Among 11 crystals that contain barium, one with a minimum direct gap of 6.04 eV, within 0.20 eV, is to be found. Candidates are calculated one at a time with HSE06@PBE in GPAW. Relaxation of the structures was done earlier, with PBEsol, a different method.

The mean atomic mass of each candidate is already known and is listed below.

| candidate | mean atomic mass (u) |
|---|---|
| BaTeSe (Fmmm) | 114.63 |
| BaAl2Si2O8 (P-3) | 28.88 |
| Ba2TaAlO6 (P4/mmm) | 57.86 |
| BaLiGaP2 (I-4m2) | 55.19 |
| BaLiAs (P6_3/mmc) | 73.06 |
| Ba2MgI2Cl4 (I4/mmm) | 77.17 |
| BaSr2Sb2 (Cmc2_1) | 111.22 |
| Ba2ZrSnO6 (Fm-3m) | 58.06 |
| Ba3ZrHf2O9 (P4/mmm) | 66.95 |
| BaZrAl2O6 (P4/mmm) | 37.85 |
| BaSrZrSnO6 (F-43m) | 53.09 |

Previous results for crystals that contain barium indicate that a higher mean atomic mass mostly comes with a smaller minimum direct gap. Candidates were chosen with this in mind. The search starts with BaSr2Sb2, for which a minimum direct gap of 1.14 eV is obtained. The result is too low, so a crystal with a lower mean atomic mass is taken next: BaSrZrSnO6, with 53.09 u. It gives 6.15 eV. The crystal sought has been found.